The aim was to find which of 11 crystals of space group C222 had a maximum zone-centre phonon frequency without LO shift of 791.4 cm⁻¹, within 30.0 cm⁻¹. The maximum zone-centre phonon frequency without LO shift was calculated with SevenNet-l3i5 in SevenNet for one candidate at a time.

Previously calculated values of the mean nearest-neighbour distance for the candidates were as follows.

```
candidate  mean nearest-neighbour distance (Å)
In8CdNi                                  2.732
In2AuSn2                                 2.898
InPd2Ge                                  2.677
Hf2TiO6                                  1.879
ZrHfGe2O8                                1.954
ZrHf3Si8                                 2.666
Sn5Pb3                                   3.111
In8CdPd                                  2.825
ZrTi3S8                                  2.417
ZrHfRu2O8                                2.021
HfTi2O6                                  1.837
```

Earlier results for crystals of space group C222 showed that those with a larger mean nearest-neighbour distance mostly had a lower maximum zone-centre phonon frequency without LO shift, and this guided the choice of candidates.

The first candidate was In2AuSn2, whose maximum zone-centre phonon frequency without LO shift came out as 121.6 cm⁻¹.

The value lay below the target, so the search moved to a smaller mean nearest-neighbour distance. For ZrHfRu2O8, with 2.021 Å, the calculation gave 804.9 cm⁻¹.

The crystal was therefore the one sought, and the search concluded.